The band gap of crystals of space group P1: looking for a target value

The question in this section is which of 10 crystals of space group P1 has a band gap of 1.3 eV, to within 0.1 eV. The band gap was calculated one candidate at a time with r2SCAN in VASP. The table below lists the volume per atom of each candidate, taken from earlier calculations.

```json
[
  {"candidate": "La9Pd4Pt2", "volume per atom (Å³)": 28.077},
  {"candidate": "Ga2In4As3P3", "volume per atom (Å³)": 25.064},
  {"candidate": "MgTiS3", "volume per atom (Å³)": 20.013},
  {"candidate": "ZnCdSn2As2P2", "volume per atom (Å³)": 25.350},
  {"candidate": "Ag4SiGeS6", "volume per atom (Å³)": 21.643},
  {"candidate": "Al5InSbAs3P2", "volume per atom (Å³)": 23.855},
  {"candidate": "Sn7PbTe4Se2S2", "volume per atom (Å³)": 29.860},
  {"candidate": "MgZn2CdO4", "volume per atom (Å³)": 13.440},
  {"candidate": "CaMgGe4O10", "volume per atom (Å³)": 10.974},
  {"candidate": "Al2Cu2TeSeS2", "volume per atom (Å³)": 21.207}
]
```

Previous results indicate that, for crystals of space group P1, those with a larger volume per atom tend to have a smaller band gap. I used this to select the candidates.

The calculation for MgTiS3, the first candidate, gives 0.4 eV. Since the result is too low, I moved to MgZn2CdO4, whose volume per atom is smaller at 13.440 Å³, and this gives 1.3 eV. As this falls within the tolerance, this crystal is the one sought, and no further crystals were examined.